A mean nearest-neighbour distance of 2.798 Å, within 0.001 Å, was sought for MgPb4Se2S3 (Cm) by varying the shear strain between [001] and [010]. All runs were performed with PBE in VASP. Runs are restricted to the settings 0, +1.5, +3 and +4.5 %.

Initially, a value of 2.819 Å was obtained at 0 %. Since the first run, at the outermost setting, gave too high a value, only one direction was left open. Accordingly, +1.5 % was examined next, and 2.809 Å was obtained. A linear estimate from the last two runs places the target near +3.2 %. The run was made at +3 %, the closest setting available, and gave 2.798 Å. This result is within the tolerance, so the search was concluded.